Find the biaxial strain in the (10-10) plane that brings the volume per atom of AlGa5InSb7 (R3m) to 30.19 Å³ within 0.05 Å³. Calculations use PET-MAD-S 1.6 in UPET 0.3.1. Calculations can only be run at the following settings: 0, +0.8, +1.6 and +2.4 %.

At 0 % the result is 29.84 Å³. So far the result is too low, and stretching a crystal usually gives it more volume. This points to +0.8 %, where we obtain 30.16 Å³. This is within the tolerance of the target, so the search ends here.